There are 11 candidates, all of them crystals that contain palladium. We want one with a longitudinal speed of sound of 3.8 km/s, accurate to 0.1 km/s. The calculations use optB88-vdW, run in CP2K. Earlier calculations provide one number per candidate, the volume per atom. The table shows them.

| candidate | structure | volume per atom (Å³) |
|---|---|---|
| Hf2Pd | I4/mmm | 19.474 |
| PdTe | zinc blende | 28.621 |
| TiPdGe | half-Heusler | 17.818 |
| PdTe | NiAs type | 22.893 |
| ZrPdSn | half-Heusler | 22.119 |
| LuPd2Sn | Heusler | 19.231 |
| HfPdSn | half-Heusler | 21.707 |
| PdP2 | Pa-3 | 16.297 |
| Zr2Pd | I4/mmm | 20.286 |
| PdGe | Pnma | 17.129 |
| TiPdSn | half-Heusler | 20.273 |

Earlier results give us a guide for crystals that contain palladium. In them, the volume per atom and the longitudinal speed of sound mostly move in opposite directions. So a larger volume per atom points to a lower longitudinal speed of sound.

1. The first candidate is PdP2. Its longitudinal speed of sound comes out as 6.6 km/s.
2. The result exceeds the target. The next candidate should have a larger volume per atom. We take PdTe (zinc blende), whose volume per atom is 28.621 Å³, and obtain 3.1 km/s.
3. That value is too low. A smaller volume per atom should help, so we try PdTe (NiAs type) (22.893 Å³). The result is 3.8 km/s.

This is within the tolerance. So this crystal is the one we were looking for.